The question is at which biaxial strain in the (001) plane the volume per atom of AlGaPN (Cm) reaches 15.12 Å³, within 0.03 Å³. I answered it with MACE-MPA-0 calculations in MACE. At the moment the only settings I can compute are -1.6, -0.8, 0, +0.8 and +1.6 %.

Starting at 0 %, I got 15.37 Å³. Right now the value is too high. Since stretching a crystal usually gives it more volume, I moved to −0.8 %. The value there is 15.24 Å³. From the last two runs, a linear estimate gives about −1.54 %. The closest available choice is −1.6 %. The result there is 15.11 Å³. So the answer is −1.6 %, where the result is 15.11 Å³. The search took three runs.